At which share of Y replaced by Lu does the lattice parameter a of YB2 (P6/mmm) equal 3.2551 Å, within 0.0030 Å? The question is answered by PBEsol calculations in VASP 6.6.1. Results may be obtained at 0, 33.3, 66.7 and 100 %, but not at intermediate or other settings.

A first calculation at 0 % gives a value of 3.2739 Å.

At the limit of the range the value obtained was higher than required. The search therefore moves inward to 33.3 %, for which the calculation gives 3.2560 Å.

The run at 33.3 % gives 3.2560 Å, which meets the target. In total, two runs were made.